## Locating the strain along [001] under uniaxial stress that yields a desired density for V7Ru (I4/mmm)

Using the unnamed code with PBEsol, we search for the strain along [001] under uniaxial stress that brings the density of V7Ru (I4/mmm) to 7.458 g/cm³ within 0.006 g/cm³. The accessible settings are restricted to -4.5, -3, -1.5 and 0 %.

Starting from -4.5 %, the calculation gives 7.495 g/cm³.

-3 % is chosen next because the value is too high and stretching a crystal usually lowers its density. This run gives 7.454 g/cm³. The search is complete after two runs, since this value matches the target within the tolerance.